### Screening crystals of space group I-42m that contain tellurium by minimum optical phonon frequency

Out of 10 crystals of space group I-42m that contain tellurium, we want one whose minimum optical phonon frequency comes to 38 cm⁻¹, with a tolerance of 1 cm⁻¹. The minimum optical phonon frequency is computed with MACE-MPA-0 in MACE, one candidate after another. For each candidate, the mean nearest-neighbour distance is known from previous calculations:

\begin{tabular}{lr}
\hline
candidate & mean nearest-neighbour distance (Å) \\
\hline
Cu3BiTe4 & 2.636 \\
ZnAu2SnTe4 & 2.740 \\
LiMn2InTe4 & 2.765 \\
Zn2AlAgTe4 & 2.685 \\
NaMn2InTe4 & 2.813 \\
Ca2AlAgTe4 & 2.802 \\
Cu3PTe4 & 2.568 \\
Zn2GaAgTe4 & 2.696 \\
AlCo2AgTe4 & 2.580 \\
Mn2InCuTe4 & 2.690 \\
\hline
\end{tabular}

Among crystals of space group I-42m that contain tellurium, a larger mean nearest-neighbour distance mostly goes with a lower minimum optical phonon frequency, according to earlier results. That helps us decide which candidate to try. For Cu3BiTe4, the first crystal we try, the result is 41 cm⁻¹. We are above the target. The next crystal, Zn2AlAgTe4, has a larger mean nearest-neighbour distance (2.685 Å) and gives 38 cm⁻¹. That matches the target within the tolerance, and the search ends with this crystal.